Selecting from films with (10-10) faces by ionisation energy

This entry identifies which of 12 films with (10-10) faces has an ionisation energy of 4.42 eV, within 0.10 eV. It calculates the ionisation energy for one candidate at a time with PBEsol in Quantum ESPRESSO 7.5.

The table below lists the band gap for each candidate, taken from earlier calculations.

| candidate | crystal structure | film | band gap (eV) |
|---|---|---|---|
| Al3GaIn2N6(10-10) | – | 9 Å, In at the surface | 1.192 |
| Pb3Te2Se(10-10) | P-3m1 | 15.5 Å | 0.515 |
| Sn2PbSe2S(10-10) | P-3m1 | 7.3 Å | 0.450 |
| Li6SbAs(10-10) | R-3m | 3.9 Å | 0.252 |
| GeSn(10-10) | wurtzite | 11.2 Å, H-capped | 0.413 |
| InP(10-10) | wurtzite | 3.6 Å | 1.729 |
| GaF3(10-10) | R-3c | 4.3 Å | 4.306 |
| GaInCu2O4(10-10) | P-3m1 | 8.2 Å | 0.370 |
| KMgSb(10-10) | P6_3mc | 8.3 Å | 0.776 |
| Pb3SeS2(10-10) | P-3m1 | 3.7 Å | 0.730 |
| Si(10-10) | P6_3/mmc | 9.9 Å, H-capped | 0.698 |
| NaLaTe2(10-10) | R-3m | 5.3 Å | 0.546 |

Among films with (10-10) faces, a larger band gap mostly goes with a higher ionisation energy, according to earlier results. The search uses this to choose candidates. Sn2PbSe2S(10-10) comes first and gives 4.92 eV. Since the value lies above the target, the search picks Li6SbAs(10-10), whose band gap of 0.252 eV is smaller. It gives 2.45 eV. That is too low, so the next candidate has a larger band gap: GeSn(10-10), with a band gap of 0.413 eV. It gives 4.36 eV. After three runs, GeSn(10-10) reaches the target with a value of 4.36 eV.